This section searches 11 crystals of the Cu3Au type for a maximum zone-centre phonon frequency without LO shift of 280 cm⁻¹ ± 6 cm⁻¹. Calculations use r2SCAN in VASP 6.6.1, one candidate at a time. The following table lists the known mean atomic mass of each candidate.

```
candidate	mean atomic mass (u)
Ag3Pt	130
Fe3Pd	68
TaCo3	89
LaGa3	87
CaPb3	165
LaHg3	185
TaW3	183
NiPt3	161
CaBi3	167
AlPd3	87
ScPt3	158
```

The choice of the next candidate follows a trend seen in earlier results for crystals of the Cu3Au type: a higher mean atomic mass mostly comes with a lower maximum zone-centre phonon frequency without LO shift.

For NiPt3, the first candidate, the calculation gives 204 cm⁻¹. The result falls short of the target. The next choice, LaGa3, has a lower mean atomic mass of 87 u and gives 166 cm⁻¹. For LaGa3, the deviation from the target increased despite the trend in mean atomic mass. The rule of thumb does not hold in every case. Since the value is below the target, Fe3Pd is chosen for its lower mean atomic mass (68 u). Result: 279 cm⁻¹. This crystal is the one that was looked for.